# Looking through crystals that contain tellurium for the right band gap

I went looking among 10 crystals that contain tellurium for one with a band gap of 1.7 eV (tolerance 0.1 eV), running GPAW with HSE06@PBE on one candidate after another. I should mention that the geometries were relaxed beforehand with PBE. For guidance I used the known mean atomic mass of each candidate, given in this table.

```
candidate       structure  mean atomic mass (u)
MgZn5Cd2Te8          P3m1                   100
Zn4TeS3                Cm                    61
CdPbTeS               R3m                   120
Cd8Te3SeS4           P3m1                    93
MgZn2Cd3Hg2Te8         C2                   120
Zn8Te3SeS4           P3m1                    70
TeSe5                  C2                    87
Cd4Te3S             P-4m2                   108
MgZn3Te4             P3m1                    91
HfTeO5               Pnma                    55
```

The choice was guided by earlier results on crystals that contain tellurium: those with a higher mean atomic mass mostly have a smaller band gap.

I started with CdPbTeS, whose band gap came out at 0.7 eV. As the last result was too low, the search moved to a lower mean atomic mass and took TeSe5 (87 u), giving 1.2 eV. Too low. Next I took Zn8Te3SeS4, whose mean atomic mass is lower (70 u), and got 1.3 eV. That was too low. I tried HfTeO5 next, with a mean atomic mass of 55 u, which is lower, and found 3.2 eV. From a linear estimate based on the last two results, the target should be near a mean atomic mass of 67 u. The closest remaining candidate is Zn4TeS3, at 61 u, which gave 1.7 eV. So this one fits, and I did not need to look further.